At what biaxial strain in the (100) plane does the volume per atom of SrZrAl6O12 (C2) come to 11.521 Å³, within 0.020 Å³? I answered this with SevenNet-l3i5+D3(BJ) calculations in SevenNet 0.13.0. For this part of the report, the only settings that could be modelled were -3, -2, -1 and 0 %.

A first run was made at 0 %, and the result is 12.013 Å³. It is known that stretching a crystal usually gives it more volume. As the result up to this point was too high, this pointed towards -1 %, which gave 11.850 Å³. A straight line through the last two runs reaches the target at about -3.0 %. The nearest available setting is -3 %, which gives 11.531 Å³. This lies close enough to the target of 11.521 Å³, and the search was therefore stopped after three runs.